At which biaxial strain in the (001) plane does the density of TaNb5N6 (Cm) come to 9.309 g/cm³, within 0.030 g/cm³? This is determined here with PET-OMAD-S calculations carried out in UPET. The calculations are possible at the settings -1.5, 0, +1.5 and +3 % and at no others.

At 0 %, the first run gives a value of 9.663 g/cm³.
Stretching a crystal usually lowers its density, as is known from physics. With the current value too high, this fixes the side on which the next setting lies, and +3 % was therefore run. Its result was 9.290 g/cm³.
This result lies close enough to the target, so no further runs are needed.